Finding a target volume per atom among crystals that contain indium

The goal is a crystal with a volume per atom of 29.44 Å³. A deviation of up to 0.60 Å³ is accepted. There are 11 crystals that contain indium to choose from. We calculate them one by one with r2SCAN in the unnamed plane-wave code.

The table below gives the known mean atomic mass of each candidate.

```
candidate    structure  mean atomic mass (u)
InBAs2           P-4m2                  68.9
InSb       zinc blende                 118.3
In3Sb       Cu3Au type                 116.6
InAs             Fd-3m                  94.9
In2AsN            P3m1                  79.6
InB3As4          I-42m                  55.9
InSb            P4/mmm                 118.3
InSe               R3m                  96.9
GaInAs2          P-4m2                  83.6
LaIn2Rh           Cmcm                 117.9
AgInTe2          I-42d                 119.5
```

Earlier results for crystals that contain indium show that those with a higher mean atomic mass mostly have a larger volume per atom. This guides the choice of candidate.

The search begins with InAs, which gives a volume per atom of 22.48 Å³.

Too low. The next candidate should have a higher mean atomic mass. AgInTe2, at 119.5 u, gives 34.09 Å³.

From the last two results, a linear estimate gives a mean atomic mass of about 109.6 u. Among the remaining crystals, In3Sb is nearest, at 116.6 u. The calculation gives 27.41 Å³.

The result is too low. We turn to a higher mean atomic mass and choose InSb (P4/mmm) (118.3 u). It yields 28.92 Å³.

This meets the target of 29.44 Å³, so the search ends here.